Which of 17 crystals that contain hafnium has a formation energy of -1.1644 eV/atom, within 0.0600 eV/atom? I calculated the formation energy with PET-OMat-S in UPET, one candidate at a time. Before choosing, it helps to look at the mean nearest-neighbour distance of the candidates, which earlier calculations have already supplied. The table below gathers them.

| candidate | mean nearest-neighbour distance (Å) |
|---|---|
| Zr2HfTiSi4 (Pm) | 2.571 |
| ZrHfTiN3 (I4mm) | 2.195 |
| HfTi2CN2 (P-3m1) | 2.178 |
| HfNbMo2C2 (P3m1) | 2.163 |
| Hf3Ti5N8 (P2/m) | 2.156 |
| Zr2HfNbW4Si8 (Pm) | 2.552 |
| ZrHfMoN3 (P-3m1) | 2.221 |
| KHfAsCl2 (P-6m2) | 2.680 |
| HfNb4C3 (P6_3/mmc) | 2.330 |
| HfGa (WC type) | 2.942 |
| HfTi3S8 (I-42m) | 2.378 |
| ZrHfTaN3 (P3m1) | 2.236 |
| Hf2TaNb2CN4 (Cm) | 2.182 |
| Zr2Hf4C5N (Pm) | 2.310 |
| Hf2GeSn (P3m1) | 2.859 |
| CaHfNi4Si4 (C2/m) | 2.400 |
| ZrHfNbNiSi4 (Pm) | 2.485 |

For crystals that contain hafnium, earlier results show a clear tendency: a larger mean nearest-neighbour distance mostly comes with a higher formation energy. I let this guide the choice.

First up is HfGa, with a formation energy of -0.2691 eV/atom. The value is too high, so the next candidate has a smaller mean nearest-neighbour distance: Zr2HfTiSi4, at 2.571 Å, giving -0.8516 eV/atom. By a straight line through the last two points, the target should lie at a mean nearest-neighbour distance near 2.372 Å. I chose HfTi3S8 (2.378 Å) and got -1.0607 eV/atom. A straight line through the last two results puts the target at a mean nearest-neighbour distance of about 2.282 Å. Of the remaining candidates, Zr2Hf4C5N comes nearest (2.310 Å), and it gives -1.1573 eV/atom. This crystal fits the target of -1.1644 eV/atom, and I stopped there after four runs.